# The effective electron mass of crystals that contain cadmium and a search for a chosen value

This search asks which of 12 crystals that contain cadmium reaches an effective electron mass of 0.43 mₑ, within 0.02 mₑ. We use PBE+D3 in SIESTA and calculate one candidate at a time.

The table below lists the band gap for each candidate, taken from earlier calculations.

| candidate | structure | band gap (eV) |
|---|---|---|
| Cd2Bi2BrClO4 | Pm | 2.8 |
| Na6CdI8 | Fm-3m | 2.5 |
| CaCdC2O6 | R-3 | 3.5 |
| Zn3Cd4Te6Se | Cm | 0.8 |
| Zn3Cd5Te8 | Cm | 0.9 |
| Mg2CdHg2S5 | I-4m2 | 1.1 |
| CaCdCl4 | C2/m | 3.7 |
| LiCdP | half-Heusler | 0.8 |
| ZnCdSiO4 | Imma | 1.5 |
| Li4Cd2SiGeO8 | C2 | 2.6 |
| ZnCd5Se4S2 | P3m1 | 0.8 |
| CdF2 | fluorite | 3.0 |

A useful guide here comes from earlier results for crystals that contain cadmium. In these, a larger band gap is mostly found together with a larger effective electron mass, and we chose candidates accordingly.

The first candidate is ZnCdSiO4, and its effective electron mass comes out as 0.27 mₑ. Since we are below the target, we look for a larger band gap. For Na6CdI8 it is 2.5 eV, and the result is 0.43 mₑ. With this result the crystal meets the requirement, and the search stops.